Searching crystals of space group Imm2 for a chosen band gap

In this example we search among 11 crystals of space group Imm2. The goal is a band gap of 2.05 eV, within 0.10 eV. We run LDA calculations in GPAW 26.7.0, one candidate after another. The crystal structures were relaxed before these calculations. This was done with another method, PBEsol. Before starting, look at the mean atomic mass. The table gives it for all candidates.

```
candidate   mean atomic mass (u)
YScInN3                       48
Al2GaSb3                      81
NaLi2N3O6                     15
SrSc2HfO6                     45
NaLiSi2                       22
Na3LiZn2S4                    33
Co3Ni                         59
GaIn2SbAs2                    95
LuScAl2O6                     37
Ge2SnC3                       50
AlGa2Sb3                      89
```

The mean atomic mass is a good guide here. For crystals of space group Imm2, earlier results show that a higher mean atomic mass mostly means a smaller band gap. We choose candidates with this in mind. The search starts at AlGa2Sb3. There the band gap is 0.34 eV. The value lies below the target. The next candidate should have a lower mean atomic mass. Co3Ni has 59 u, and it gives 0.00 eV. The result for Co3Ni is a surprise. It lies further from the target, although the mean atomic mass suggested otherwise. The mean atomic mass is not the only factor. The search continues. Since we are below the target, the next candidate should have a lower mean atomic mass. We choose NaLiSi2, whose mean atomic mass is 22 u, and get 0.00 eV. This result is too low. So we pick a crystal with a lower mean atomic mass. We choose NaLi2N3O6, whose mean atomic mass is 15 u. It gives 1.98 eV. The target is reached with NaLi2N3O6. Its calculated value is 1.98 eV. We used four runs in total.